# Setting the ionisation energy of AlP (wurtzite) by adjusting the thickness of a film with (10-10) faces

The target is an ionisation energy of 5.567 eV for AlP (wurtzite), with a tolerance of 0.003 eV, and the setting to be varied is the thickness of a film with (10-10) faces. The calculations are done with PBE+D3(BJ) in SIESTA. The crystal structures were not relaxed with the method used for the properties but, in a preceding step, with PBEsol. It should be kept in mind that the runs are restricted to the settings 6.7, 10, 13.4 and 16.7 Å.

The initial run is made at 10 Å and gives 5.588 eV. This is too high, and a single run does not show which way the setting should move, so a second run is made at 13.4 Å. It gives 5.566 eV. This is close enough to the target to end the search, which took two runs in total.